A target formation energy among crystals of space group Fm-3m that contain tungsten

We screen 12 crystals of space group Fm-3m that contain tungsten for a formation energy of 0.8229 eV/atom, with a tolerance of 0.1000 eV/atom. Each calculation uses PBEsol in VASP 6.6.1 and treats a single candidate.

Known values of the mean nearest-neighbour distance, from earlier calculations, are listed for each candidate in the table.

| candidate | mean nearest-neighbour distance (Å) |
|---|---|
| Ta3W | 2.810 |
| Rb2WCl6 | 2.610 |
| Ba2FeWO6 | 2.138 |
| Cs2WBr6 | 2.790 |
| Ba2MgWO6 | 2.135 |
| Rh7W | 2.686 |
| WMo3 | 2.717 |
| Sr2FeWSe6 | 2.655 |
| TiW3 | 2.722 |
| WPb3S6 | 2.607 |
| Li3WF6 | 2.102 |
| In3W | 2.992 |

Earlier results for crystals of space group Fm-3m that contain tungsten show that a larger mean nearest-neighbour distance mostly goes with a higher formation energy. This trend guides the choice of candidates.

Ta3W is calculated first. The result is -0.0392 eV/atom. This falls short of the target. The next candidate has a larger mean nearest-neighbour distance. We choose In3W, with 2.992 Å, which yields 0.8836 eV/atom. This lies within the tolerance, so this crystal is the one looked for.